We look for a crystal with a formation energy of -0.622 eV/atom, within 0.090 eV/atom, among 9 crystals that contain lead. Candidates are calculated one at a time with TPSS, using VASP 6.6.1. From earlier calculations, the volume per atom is already known for each candidate. The values are as follows.

```
candidate,volume per atom (Å³)
ZrAl2PbO6 (R32),10.491
BaPbAsBr (Pmm2),48.157
ScNbPb2O6 (Amm2),14.060
AgPb3 (Cu3Au type),27.206
Ca2SnPbO6 (P4/mmm),14.253
Sr2TiPbO6 (P4/mmm),13.912
Pb4Se3S (Pm-3m),28.852
CdPbSe2 (R-3m),26.275
LaAl2Pb2 (P-3m1),28.511
```

Earlier results for crystals that contain lead show that those with a larger volume per atom mostly have a higher formation energy. This guides the choice of candidates.

A first calculation for ScNbPb2O6 gives a formation energy of -2.305 eV/atom.

That is too low. A candidate with a larger volume per atom is needed, so Pb4Se3S (28.852 Å³) comes next and gives -0.580 eV/atom.

This crystal meets the requirement, and the search ends here.